Finding the pressure that gives GeO2 (rutile) the right minimum direct gap

The question is which pressure gives GeO2 (rutile) a minimum direct gap of 1.440 eV, within a tolerance of 0.030 eV. Each step is a calculation with vdW-DF-cx, carried out in SIESTA 5.4.2. Because runs can only be performed at 0, 3, 6, 9 and 12 GPa, the question comes down to choosing among these settings.

At 9 GPa, the opening run comes out at 1.306 eV. The result lies below the target. To find out which way to go, a second run is made at 6 GPa, and it gives 1.146 eV. A straight line through the last two runs reaches the target at about 11.5 GPa. The nearest available setting is 12 GPa, which gives 1.457 eV. This result is close enough to the target of 1.440 eV, and the search stops.